The aim was to find the shear strain between [100] and [010] that brings the band gap of CdZnS2 (Cm) to 1.676 eV, within 0.004 eV. The calculations used RPBE in GPAW. The geometries come from an earlier relaxation with PBEsol. Calculations are available only at 0, +1.8, +3.6 and +5.4 %.

At +1.8 %, the first calculation gave 1.708 eV. The value was too high, but one run cannot show the direction. We therefore ran a second calculation at 0 % and obtained 1.726 eV. A straight line through the last two runs reaches the target at about +5.0 %. The nearest available setting is +5.4 %, which gave 1.643 eV. From the last two runs, a linear estimate puts the target at about +3.3 %. The run at the nearest setting, +3.6 %, yielded 1.677 eV. This lies within the tolerance of the target value. No further runs are needed.